**Setting the biaxial strain in the (0001) plane so that Si8Ge5C (R3m) has the required volume per atom**

The volume per atom of Si8Ge5C (R3m) is to be brought to 19.2 Å³, within 0.1 Å³, by choosing the biaxial strain in the (0001) plane. Each run is a MACE-MPA-0 calculation in MACE. Only -3, -2, -1 and 0 % may be used as settings for the runs.

A first calculation at 0 % yields 20.0 Å³. The value so far is too high. Since stretching a crystal usually gives it more volume, the next setting to try is -1 %, which gives 19.7 Å³.

A straight line through the two latest results meets the target near -2.7 %, so the next run is at -3 %: 19.2 Å³. This is within the tolerance of the target, so the search ends here.